Which of 14 crystals of space group P6_3/mmc has a shear modulus of 81.3 GPa, to within 4.0 GPa? To answer this, the shear modulus is calculated for individual candidates in turn, using MACE-MPA-0 in MACE. The candidates and their mean nearest-neighbour distance, as obtained in earlier calculations, are listed in the table below.

```
candidate  mean nearest-neighbour distance (Å)
Ti2Al3C4                                  2.04
EuPdSb                                    2.90
TaGe                                      2.53
SrCuN                                     2.38
CoIrGe                                    2.48
Ta3VC2                                    2.31
Ta4Al3C6                                  2.09
GdTlHg                                    3.09
Li9Si4                                    2.53
Mg2In2O5                                  2.05
YAlOs3Si                                  2.61
Mg3Sn                                     3.16
YAlFe3Si                                  2.53
LiTaO2                                    2.14
```

Among crystals of space group P6_3/mmc, a larger mean nearest-neighbour distance has in earlier results mostly gone with a lower shear modulus. The choice of candidates is guided accordingly. Starting with LiTaO2, the calculation yields a shear modulus of 97.4 GPa. To lower the result, the next crystal has a larger mean nearest-neighbour distance: Ta3VC2, at 2.31 Å. Its calculation gives 80.4 GPa. After two runs, Ta3VC2 is found to meet the target, with 80.4 GPa.